Matching a wanted minimum direct gap within a set of crystals of two elements

Among 11 crystals of two elements, a crystal with a minimum direct gap of 1.646 eV, within 0.200 eV, is sought. The candidates are calculated individually with r2SCAN+D3(BJ)-ATM in the unnamed plane-wave code.

Values of the formation energy, known from earlier calculations, are listed for all candidates below.

```
candidate,structure,formation energy (eV/atom)
Ga2O3,C2/m,-2.116
SrCl2,Pnnm,-2.863
Ta2O5,Cmmm,-3.078
GaTe,P6_3/mmc,-0.421
Mg2Sn,antifluorite,-0.262
NbCl5,P2_1/c,-1.506
Ga4C3,R-3m,0.408
BP,R-3m,-0.394
HfS2,P2_1/c,-1.807
C5Cl4,P2_1/c,-0.085
Li2O,antifluorite,-2.040
```

The selection is guided by a trend seen in earlier results for crystals of two elements: those with a higher formation energy tend to have a smaller minimum direct gap. Mg2Sn is calculated first. Its minimum direct gap is 2.081 eV. The last value being too high, C5Cl4 follows, with a higher formation energy of -0.085 eV/atom. It returns 2.327 eV. The result for C5Cl4 moved away from the target, contrary to the rule of thumb, so formation energy is not all that matters. The search continues. Being too high, the last result points to a higher formation energy. Ga4C3, with 0.408 eV/atom, is calculated next and gives 1.523 eV. This is the crystal that was sought, and the search ends here.